Finding the biaxial strain in the (0001) plane that gives ZrMoN2 (P-6m2) the wanted density of states near the Fermi level

At which biaxial strain in the (0001) plane does the density of states near the Fermi level of ZrMoN2 (P-6m2) come to 0.567 states/eV per atom, within 0.006 states/eV per atom? Calculations with PBE in CP2K 2026.2 answer this. The structures used here come from an earlier relaxation with PBEsol. Runs are possible at -1, -0.5, 0, +0.5 and +1 % and at no other setting.

The search begins at 0 %. The result is 0.510 states/eV per atom. The result is too low. To see which way to move, a second run is made at +1 %, giving 0.565 states/eV per atom. The value falls within the tolerance of the target, which completes the search in two runs.